Selecting from crystals that contain tungsten by formation energy

Which of 11 crystals that contain tungsten has a formation energy within 0.100 eV/atom of -2.055 eV/atom? Candidates are calculated one by one with PBE in Quantum ESPRESSO 7.5.

Known values of mean atomic mass for all candidates are listed here.

| candidate | structure | mean atomic mass (u) |
|---|---|---|
| WMoSi2Ge2 | C2/m | 80.20 |
| HfWO4 | P2_1 | 71.05 |
| NbWMoC3 | Amm2 | 68.12 |
| NbW2Si6 | C222 | 69.90 |
| Cr3Ga2W3 | Pmm2 | 105.87 |
| AgW2 | Fmmm | 158.52 |
| MgCdW2O8 | P2 | 52.70 |
| Hf2NbWO8 | P1 | 63.48 |
| In6WO12 | R-3 | 56.04 |
| TiWCN | P3m1 | 64.43 |
| Ta3CoW2Mo3 | R3 | 139.70 |

The choice is guided by earlier results for crystals that contain tungsten: a higher formation energy is mostly found where the mean atomic mass is higher. The first calculation, for NbW2Si6, yields a formation energy of -0.372 eV/atom. The result is too high, so the next candidate has a lower mean atomic mass: MgCdW2O8, at 52.70 u. It gives -2.119 eV/atom. With this result the target of -2.055 eV/atom is met, and the search stops after two runs.